Goal: a density of 8.455 g/cm³ for TaVP2 (C2), within 0.010 g/cm³, by choice of biaxial strain in the (001) plane. The runs are done with r2SCAN in VASP 6.6.1. Only the settings -1, -0.5, 0, +0.5 and +1 % are available for runs.

A first run at +1 % returns 8.224 g/cm³. It is known that stretching a crystal usually lowers its density. The value so far is too low, so the next run uses 0 %, with a result of 8.354 g/cm³. A straight line through the last two runs reaches the target at about -0.78 %. The nearest available setting is -1 %, which gives 8.486 g/cm³. We now know the answer lies between -1 % and 0 %. At -0.5 % the result is 8.419 g/cm³. The settings -1 % and -0.5 % are neighbours, and the target of 8.455 g/cm³ lies between their results. Neither result is within the tolerance. The closest is -1 %, with 8.486 g/cm³. A straight line between the two results reaches the target at about -0.77 %.

All runs from this section are collected in the following table in the order they were carried out.

| strain (%) | density (g/cm³) |
|---|---|
| 1 | 8.224 |
| 0 | 8.354 |
| -1 | 8.486 |
| -0.5 | 8.419 |